The task is to find the pressure at which AlB3N4 (P-6m2) has a lattice parameter a of 2.699 Å, to within 0.001 Å. The calculations use PBE+D3(BJ) in the unnamed plane-wave code. Only the following settings are available for runs: 0, 2, 4, 6 and 8 GPa.

The run at 4 GPa comes first and gives 2.694 Å.

At this stage the value is too low. Physics helps with the next step: pressure usually shortens the lattice parameters. We therefore choose 2 GPa, which gives 2.699 Å. This result is close enough to the target of 2.699 Å, and we stop here after two runs.